## Searching crystals of space group P6_3/m for a target mean nearest-neighbour distance

The mean nearest-neighbour distance of 12 crystals of space group P6_3/m is not yet known. One with 2.817 Å, within 0.040 Å, is wanted. They are calculated one at a time with PBEsol in VASP 6.6.1. The candidates and their known mean atomic mass are as follows:

| candidate | mean atomic mass (u) |
|---|---|
| Cr3TlTe3 | 106.2 |
| InMo3Se3 | 91.4 |
| SiN2O7 | 16.8 |
| GdCl3 | 65.9 |
| Si3As4 | 54.8 |
| Sn3As4 | 93.7 |
| V3Te4 | 94.7 |
| Si3P4 | 29.7 |
| Si3Sb4 | 81.6 |
| Si3N4 | 20.0 |
| Ta3Te4 | 150.5 |
| FePb3N3 | 102.8 |

The candidates are crystals of space group P6_3/m. In earlier results for such crystals, a higher mean atomic mass mostly went with a larger mean nearest-neighbour distance. This rule guides the search.

First comes Si3Sb4, with a mean nearest-neighbour distance of 2.624 Å.

Since this falls short of the target, the search moves to a higher mean atomic mass. V3Te4 has 94.7 u and gives 2.643 Å.

That is too low. The next candidate has a higher mean atomic mass. It is Cr3TlTe3, at 106.2 u, and it gives 2.661 Å.

This is below the target. A candidate with a higher mean atomic mass is needed, and Ta3Te4 (150.5 u) is chosen. It gives 2.795 Å.

This is the crystal sought. The search took four runs.